I want to find, among 9 crystals of space group P-62m that contain selenium, one with a maximum zone-centre phonon frequency without LO shift of 148.2 cm⁻¹ within 6.0 cm⁻¹. Each candidate is calculated separately with PET-OMat-S in UPET. Here is the mean nearest-neighbour distance of each candidate as known from earlier calculations.

| candidate | mean nearest-neighbour distance (Å) |
|---|---|
| V3As2Se3 | 2.51 |
| K5AgSe3 | 3.01 |
| K5CuSe3 | 2.91 |
| Lu3Sc5Se | 3.04 |
| Tl5AgSe3 | 2.96 |
| K5LiSe3 | 2.95 |
| Rb5AgSe3 | 3.10 |
| Rb5CuSe3 | 3.00 |
| Cs5AgSe3 | 3.20 |

In earlier results for crystals of space group P-62m that contain selenium, the maximum zone-centre phonon frequency without LO shift is mostly lower when the mean nearest-neighbour distance is larger. This tells me which candidate to try.

The first candidate is K5AgSe3. Its maximum zone-centre phonon frequency without LO shift is 159.7 cm⁻¹.

To bring the value down I need a larger mean nearest-neighbour distance, so I calculate Lu3Sc5Se (3.04 Å) and find 210.7 cm⁻¹.

With Lu3Sc5Se I went further from the target, contrary to the rule of thumb. The mean nearest-neighbour distance alone does not decide the matter, and I go on. To bring the value down I need a larger mean nearest-neighbour distance, so I calculate Cs5AgSe3 (3.20 Å) and find 140.3 cm⁻¹.

A linear estimate from the last two results gives a mean nearest-neighbour distance of about 3.18 Å. The closest remaining candidate is Rb5AgSe3 (3.10 Å), which yields 145.4 cm⁻¹.

This crystal is the answer, and I need no further candidates.